### Screening crystals of space group Cm for a target effective electron mass

This search looked for a crystal among 10 crystals of space group Cm whose effective electron mass was 0.367 mₑ to within 0.020 mₑ. Each candidate was calculated separately with r2SCAN in the unnamed code. Earlier calculations had already given band gap for every candidate. These values are listed below.

```json
[
  {"candidate": "AlGaInSb3", "band gap (eV)": 0.688},
  {"candidate": "Li3AlGa2O6", "band gap (eV)": 1.768},
  {"candidate": "Pb4TeSO10", "band gap (eV)": 2.113},
  {"candidate": "Mg2AlGa3O8", "band gap (eV)": 3.633},
  {"candidate": "AlIn2AsP2", "band gap (eV)": 1.384},
  {"candidate": "Si2GeSn3N8", "band gap (eV)": 1.605},
  {"candidate": "GaIn2AsP2", "band gap (eV)": 0.842},
  {"candidate": "Mg2Al3GaO8", "band gap (eV)": 4.849},
  {"candidate": "K2TaNbO6", "band gap (eV)": 2.614},
  {"candidate": "Li3Al2GaO6", "band gap (eV)": 2.168}
]
```

In earlier results for crystals of space group Cm, a larger effective electron mass was mostly found where the band gap was larger. This trend guided the search.

The first calculation, for K2TaNbO6, gave 0.619 mₑ. The result was above the target, so the next candidate had a smaller band gap. This was GaIn2AsP2 (0.842 eV), which gave 0.066 mₑ. A straight line through the last two results put the target at a band gap of about 1.807 eV. Of the remaining candidates, Li3AlGa2O6 came nearest, with 1.768 eV, and it gave 0.368 mₑ. This crystal met the tolerance, and the search ended with it. In total, three runs were made.